### Search over pressure for a wanted density of Al2Ga3Sb2As3 (I-4m2)

Calculations with PBEsol in SIESTA determine the pressure that brings the density of Al2Ga3Sb2As3 (I-4m2) to 5.13 g/cm³ within 0.02 g/cm³. Calculations can be run at 0, 1.5, 3 and 6 GPa and at no other settings.

Run 1 at 0 GPa: 4.74 g/cm³. 1.5 GPa comes next, because the value is too low and pressure raises the density. It yields 4.85 g/cm³. A straight line through the last two results points to about 5.3 GPa. The nearest setting, 6 GPa, gives 5.14 g/cm³. That matches 5.13 g/cm³ within tolerance, and the search stops here, after three runs.